We searched for the biaxial strain in the (001) plane that brings the density of Sc2GaIn3N6 (Cm) to 6.783 g/cm³ within 0.020 g/cm³, using PET-MAD-S 1.6 in UPET 0.3.1. Runs are available only at -2.4, -1.2, 0, +1.2 and +2.4 %.

At 0 %, the starting value is 7.000 g/cm³. +1.2 % is run next, because the value is too high and stretching a crystal usually lowers its density. It gives 6.896 g/cm³. From a straight line through the last two runs, the estimate is +2.5 %. The run at +2.4 %, nearest to it, gives 6.795 g/cm³. This lies close enough to the target of 6.783 g/cm³, and the search is complete after three runs.

All runs, in the order made:

```
strain (%)  density (g/cm³)
0                     7.000
1.2                   6.896
2.4                   6.795
```